Question: at which strain along [001] under uniaxial stress does the transverse strain of Ti3NbSi2Ge2 (Pmmm) reach -0.30 %, within 0.06 %? Calculations with PBE in CP2K answer it. Runs are available only at -1.5, -0.75, +0.75 and +1.5 %.

At -1.5 %, the first run gives 0.63 %. Current value: too high. It is known that a crystal that is stretched in one direction usually shrinks across it. That points to +0.75 %, which gives -0.31 %. This meets the target. At +0.75 % the value is -0.31 %. The search took two runs.